# Searching crystals that contain tungsten for a given volume per atom

Among 12 crystals that contain tungsten, which one has a volume per atom of 19.35 Å³, within 0.20 Å³? I find out with PET-MAD-S 1.6+D3(BJ) calculations in UPET, one crystal at a time. Below is the mean atomic mass of all candidates, known before the search.

| candidate | mean atomic mass (u) |
|---|---|
| W4SeS7 (R3m) | 87 |
| W4Se5S3 (Pm) | 102 |
| WMoTeSe3 (P3m1) | 107 |
| WMoTe4 (P-6m2) | 132 |
| CsWSbO6 (Imma) | 59 |
| WMoSe4 (P-6m2) | 99 |
| WMoS4 (P-6m2) | 68 |
| CrWSe2S2 (P3m1) | 76 |
| WSeS (P-6m2) | 98 |
| WMoS4 (Cm) | 68 |
| W2Mo2Se3S5 (Cm) | 80 |
| WMoTeSe3 (Pmc2_1) | 107 |

To pick candidates, I rely on what earlier results show for crystals that contain tungsten: those with a higher mean atomic mass mostly have a larger volume per atom.

For CsWSbO6, the first candidate, I get a volume per atom of 15.15 Å³. This is too low, so I take a crystal with a higher mean atomic mass next: WSeS, whose mean atomic mass is 98 u. It gives 19.26 Å³. That fits 19.35 Å³ within the tolerance, and the search ends after two runs.